The task is to find a biaxial strain in the (001) plane for IrW (Pmma). At that biaxial strain in the (001) plane, the mean nearest-neighbour distance should be 2.7200 Å, within 0.0020 Å. Calculations with PET-OMat-S in UPET answer this. The settings at which a calculation may be performed are restricted to -0.75, 0, +0.75 and +1.5 %.

At 0 %, the first run yields 2.7364 Å. So far the result was too high. It is known that stretching a crystal usually moves its atoms apart. That pointed to -0.75 % as the next setting. The run gave 2.7207 Å. The target is 2.7200 Å, and this is within the tolerance. We stop here.